Films with (010) faces: selection by ionisation energy

Among 10 films with (010) faces, a crystal is sought whose ionisation energy is 6.248 eV, within 0.070 eV. Each candidate is calculated in turn with r2SCAN, using the unnamed code.

For each candidate, previous calculations provide the mean nearest-neighbour distance, as shown below.

```
candidate        crystal structure    film  mean nearest-neighbour distance (Å)
Ga2InAsP2(010)                Imm2   6.0 Å                               2.4043
In3Sb2As(010)                 Imm2  20.7 Å                               2.7120
YSc2In2N5(010)                Imm2   9.2 Å                               2.2633
Mg3Zn2O5(010)                 Immm   6.4 Å                               2.0981
Si2CN4(010)                 P2_1/m   5.5 Å                               1.4813
SrW2O6(010)                   C2/m  17.6 Å                               1.9410
Ga4CdBi4S(010)                 R3m   8.9 Å                               2.6248
Ag2SnTe2Se(010)             Cmc2_1  13.4 Å                               2.6749
Zr3HfO8(010)                  Immm  10.4 Å                               2.0233
Al4GaAs5(010)                   Cm   6.0 Å                               2.4353
```

Earlier results for films with (010) faces show that those with a larger mean nearest-neighbour distance mostly have a lower ionisation energy. This guides the choice of candidates.

1. Starting with Mg3Zn2O5(010), the result is 5.272 eV.
2. Since the result is too low, Si2CN4(010) is chosen next for its smaller mean nearest-neighbour distance of 1.4813 Å. The result is 6.229 eV.

This matches the target of 6.248 eV within the tolerance, so the search is complete.